**Which of the crystals that contain tin has the wanted band gap**

A band gap of 4.515 eV, within 0.100 eV, is sought among 8 crystals that contain tin. The band gap of each candidate is obtained separately from an LAK calculation in VASP. Structural relaxation was done separately, with r2SCAN, prior to the calculations reported here. The candidates are listed below together with their known mean atomic mass.

| candidate | structure | mean atomic mass (u) |
|---|---|---|
| Pd2GeSn | Pmn2_1 | 101.0 |
| Ta4GeSnC4 | P3m1 | 96.3 |
| HfSi2SnO8 | P2 | 40.1 |
| ZrSnO4 | C2 | 45.7 |
| NiCuAg4Sn2 | Pm | 98.9 |
| SnO2 | I4/mmm | 50.2 |
| Si4SnC | Cm | 40.5 |
| SnP2H5CI3 | Amm2 | 48.2 |

Among crystals that contain tin, a higher mean atomic mass has generally gone together with a smaller band gap in earlier results, which helps to decide which candidate to try.

The first candidate is Ta4GeSnC4, with a calculated band gap of 0.000 eV. The value is too low, which points to a lower mean atomic mass. The next choice, HfSi2SnO8 at 40.1 u, yields 4.543 eV. The result lies within the allowed deviation from the target, and this crystal ends the search.